# Choice of a crystal among crystals that contain calcium by formation energy

A formation energy of -0.43 eV/atom, within 0.10 eV/atom, is the target for a search among 10 crystals that contain calcium. The calculations use SevenNet-l3i5 in SevenNet 0.13.0, one candidate after another.

From earlier calculations, the candidates have the following values of volume per atom:

<table>
<tr><th>candidate</th><th>structure</th><th>volume per atom (Å³)</th></tr>
<tr><td>BaSrCa2Nb4O12</td><td>I4mm</td><td>13.8</td></tr>
<tr><td>CaTaNO2</td><td>P4/mmm</td><td>13.1</td></tr>
<tr><td>CaAgAs</td><td>P6_3/mmc</td><td>22.9</td></tr>
<tr><td>SrCaTiNbO6</td><td>Pmmm</td><td>12.8</td></tr>
<tr><td>Ca3ZrTi2O9</td><td>P-3m1</td><td>12.8</td></tr>
<tr><td>CaSi2O5</td><td>C2/c</td><td>10.4</td></tr>
<tr><td>CaSn2PbO6</td><td>Fm-3m</td><td>13.7</td></tr>
<tr><td>Ca4Mg3Ge4Pb</td><td>P-43m</td><td>26.7</td></tr>
<tr><td>CaSc2HfO6</td><td>R3</td><td>12.7</td></tr>
<tr><td>BaCaZr2O6</td><td>Cmmm</td><td>14.7</td></tr>
</table>

Among crystals that contain calcium, a larger volume per atom has mostly gone with a higher formation energy in earlier results, and the search uses this as a guide.

1. The first candidate is Ca3ZrTi2O9, with a formation energy of -3.08 eV/atom.
2. To raise the result, a crystal with a larger volume per atom is taken: Ca4Mg3Ge4Pb (26.7 Å³). Its result is -0.46 eV/atom.

This is the crystal that was looked for, and the search stops here.